Among 13 indium-doped crystals, we look for one whose maximum gap near the Fermi level equals 0.9 eV within 0.1 eV. The unnamed code calculates the maximum gap near the Fermi level at the r2SCAN level for one candidate at a time.

Earlier calculations supply the change in volume per atom for every candidate. The table collects these values.

```json
[
  {"candidate": "Mg2ZnCd2HgTe6", "crystal structure": "C2", "defect": "In-doped, cell of 36 atoms", "change in volume (%)": 1.0},
  {"candidate": "Si3Ge2", "crystal structure": "C2/m", "defect": "In-doped, cell of 40 atoms", "change in volume (%)": 1.1},
  {"candidate": "BaBBiS4", "crystal structure": "P-1", "defect": "In-doped, cell of 42 atoms", "change in volume (%)": 1.2},
  {"candidate": "LaAlO3", "crystal structure": "R-3c", "defect": "In-doped, cell of 40 atoms", "change in volume (%)": 3.9},
  {"candidate": "Mg2Zn3O5", "crystal structure": "Imm2", "defect": "In-doped, cell of 30 atoms", "change in volume (%)": 2.9},
  {"candidate": "ZnHgS2", "crystal structure": "P6_3mc", "defect": "In-doped, cell of 32 atoms", "change in volume (%)": 1.0},
  {"candidate": "Mg2PN3", "crystal structure": "Cmc2_1", "defect": "In-doped, cell of 48 atoms", "change in volume (%)": 1.9},
  {"candidate": "SiC", "crystal structure": "zinc blende", "defect": "In-doped, cell of 54 atoms", "change in volume (%)": 1.9},
  {"candidate": "Pb5Te3Se2", "crystal structure": "R-3m", "defect": "In-doped, cell of 30 atoms", "change in volume (%)": -1.0},
  {"candidate": "Pb6Te2Se3S", "crystal structure": "P3m1", "defect": "In-doped, cell of 36 atoms", "change in volume (%)": -0.8},
  {"candidate": "ZnCd4Te4Se", "crystal structure": "I-4m2", "defect": "In-doped, cell of 50 atoms", "change in volume (%)": 0.8},
  {"candidate": "Si5Ge7Sn2", "crystal structure": "Imm2", "defect": "In-doped, cell of 28 atoms", "change in volume (%)": 1.9},
  {"candidate": "ZrTiPb2O6", "crystal structure": "P4mm", "defect": "In-doped, cell of 30 atoms", "change in volume (%)": -0.1}
]
```

Among indium-doped crystals, those with a larger change in volume per atom mostly have a larger maximum gap near the Fermi level, according to earlier results. We use this to choose the next candidate. First, In-doped Mg2ZnCd2HgTe6 yields 1.2 eV. That is too high, so the next candidate has a smaller change in volume per atom: In-doped ZnCd4Te4Se, at 0.8 %. It gives 1.0 eV. This crystal meets the target of 0.9 eV, so the search ends after two runs.